We look for the biaxial strain in the (0001) plane at which ZrMoP (P-62m) has a mean nearest-neighbour distance of 2.582 Å, within 0.002 Å, using PBEsol calculations in Quantum ESPRESSO. Calculations are available only at the following settings: -1.6, -0.8, 0, +0.8 and +1.6 %.

A first calculation at 0 % yields 2.564 Å. The value so far is too low. Since stretching a crystal usually moves its atoms apart, the next run moves to +1.6 %, which gives 2.581 Å. With this value inside the tolerance, no further runs are needed.